Suppose we need the lattice parameter a of ZrN (rock salt) to be 4.5207 Å, within 0.0030 Å. Calculations with PBEsol in VASP tell us which share of Zr replaced by Hf achieves this. Calculations are available only at the following settings: 0, 25, 50, 75 and 100 %.

Starting at 75 %, the result is 4.5066 Å.

That falls short of the target. To learn which direction helps, we make a second run at 100 %, which gives 4.4905 Å.

A linear estimate from the last two points puts the target near 53 %, so we run at 50 %, the closest setting, and obtain 4.5227 Å.

That is close enough to the target of 4.5207 Å, and the search stops.